A value of the biaxial strain in the (0001) plane is sought for which Al2SeS (P-6m2) has a minimum direct gap of 2.92 eV, within 0.05 eV. The minimum direct gap is calculated with HSE06@PBE using GPAW. All crystal structures had first been relaxed with PBE+D3(BJ) before the values were calculated. Only the settings 0, +1.5, +3 and +4.5 % can be used for runs.

The search is begun at +4.5 %, where 2.17 eV is found. At the outermost setting used in the first run, the value came out too low, which leaves only the settings on one side. Of these, +1.5 % is taken next and gives 2.90 eV. Agreement with the target within the tolerance is reached, and the search is closed, two runs having been made.